# A target electron affinity among films with (11-20) faces that contain oxygen

We search 10 films with (11-20) faces that contain oxygen for an electron affinity of 4.5 eV, within 0.2 eV, calculating one candidate at a time with HSE06@PBE in GPAW 26.7.0. The crystal structures had been relaxed beforehand with a different method, PBEsol.

Earlier calculations provide the band gap for each of the candidates, which we collect in the table below.

```json
[
  {"candidate": "Al2O3(11-20)", "crystal structure": "R3m", "film": "7.5 Å", "band gap (eV)": 5.0},
  {"candidate": "Zn3CdO4(11-20)", "crystal structure": "P3m1", "film": "8.2 Å", "band gap (eV)": 2.5},
  {"candidate": "GaInO3(11-20)", "crystal structure": "R3c", "film": "10.5 Å", "band gap (eV)": 3.0},
  {"candidate": "AlInO3(11-20)", "crystal structure": "R3c", "film": "10.3 Å", "band gap (eV)": 3.4},
  {"candidate": "Y2O3(11-20)", "crystal structure": "P-3m1", "film": "5.5 Å", "band gap (eV)": 3.6},
  {"candidate": "La2SO2(11-20)", "crystal structure": "P-3m1", "film": "8.0 Å", "band gap (eV)": 3.8},
  {"candidate": "SrBiSbO6(11-20)", "crystal structure": "P312", "film": "10.9 Å", "band gap (eV)": 2.8},
  {"candidate": "La2SeO2(11-20)", "crystal structure": "P-3m1", "film": "4.0 Å", "band gap (eV)": 3.5},
  {"candidate": "Zn5Cd3Sn2O10(11-20)", "crystal structure": "–", "film": "8 Å, Sn at the surface", "band gap (eV)": 2.2},
  {"candidate": "CaSb2O6(11-20)", "crystal structure": "P-31m", "film": "10.5 Å", "band gap (eV)": 3.6}
]
```

For films with (11-20) faces that contain oxygen, earlier results indicate that the band gap and the electron affinity mostly move in opposite directions, with a larger band gap going with a smaller electron affinity. We let this guide the search. Beginning with La2SO2(11-20), we find an electron affinity of 1.1 eV. The value is too low. A smaller band gap should help, so we take Zn3CdO4(11-20), whose band gap is 2.5 eV, and obtain 4.8 eV. The linear estimate from the last two results is a band gap of roughly 2.6 eV. Among those left, SrBiSbO6(11-20), at 2.8 eV, is nearest, and its calculation gives 5.6 eV. The result for SrBiSbO6(11-20) moved away from the target, against the rule of thumb, so the band gap is not all that counts. The search continues nonetheless. Since the result is above the target, we turn to a crystal with a larger band gap, namely AlInO3(11-20) (3.4 eV). It gives 4.5 eV. This crystal satisfies the target of 4.5 eV, which ends the search.